Selecting from crystals of the CsCl type by Fermi velocity

A Fermi velocity of 10.39 ×10⁵ m/s, within 0.40 ×10⁵ m/s, is sought among 12 crystals of the CsCl type, calculating the candidates one by one with WC in Elk. All structures used here had previously been relaxed with PBE.

The mean atomic mass of each candidate is already known and is listed below.

\begin{tabular}{lr}
\hline
candidate & mean atomic mass (u) \\
\hline
VFe & 53 \\
VRu & 76 \\
ZrHf & 135 \\
InAg & 111 \\
SrCd & 100 \\
InTe & 121 \\
TiRu & 74 \\
SrHg & 144 \\
SnBi & 164 \\
InAu & 156 \\
HgTe & 164 \\
GaTe & 99 \\
\hline
\end{tabular}

Earlier results for crystals of the CsCl type show that those with a higher mean atomic mass mostly have a higher Fermi velocity. The choice of candidate follows this rule.

The calculation for TiRu, taken first, yields 6.62 ×10⁵ m/s. Since the result is too low, InTe is taken next, with its higher mean atomic mass of 121 u. It gives 7.13 ×10⁵ m/s. This result is too low, so a crystal with a higher mean atomic mass is taken next: InAu, with a mean atomic mass of 156 u. It gives 10.64 ×10⁵ m/s. This crystal matches the target, and the search ends here.